## Selecting from crystals of space group Cmc2_1 by band gap

The task is to find, among 13 crystals of space group Cmc2_1, one whose band gap equals 3.9 eV within 0.2 eV. Calculations with mBJ in VASP 6.6.1 are done one candidate at a time. The structures used here come from an earlier relaxation with PBEsol. The mean atomic mass requires no new calculation. The table shows it for every candidate.

| candidate | mean atomic mass (u) |
|---|---|
| Al2InAs3 | 65.59 |
| Sc2GaN3 | 33.61 |
| AlIn2As3 | 80.23 |
| Mg3Ti2O7 | 23.39 |
| Li2GeO3 | 22.42 |
| Sc2AlN3 | 26.49 |
| InB2N3 | 29.74 |
| Al3P2N | 26.15 |
| Ti2N2O | 27.95 |
| Si2As2O | 44.40 |
| Si2N2O | 20.04 |
| ScTaO4 | 48.32 |
| In2BN3 | 47.08 |

Among crystals of space group Cmc2_1, a higher mean atomic mass mostly goes with a smaller band gap. We use this to guide the search.

The starting candidate is Al3P2N. The value obtained is 2.7 eV.

Too low. We move to a lower mean atomic mass and select Si2N2O, with 20.04 u. There the value is 6.8 eV.

A straight line through the two latest results suggests a mean atomic mass of about 24.36 u. Since Mg3Ti2O7 lies nearest, at 23.39 u, it is calculated next. The value is 3.9 eV.

The result matches the target of 3.9 eV. This crystal is the one sought.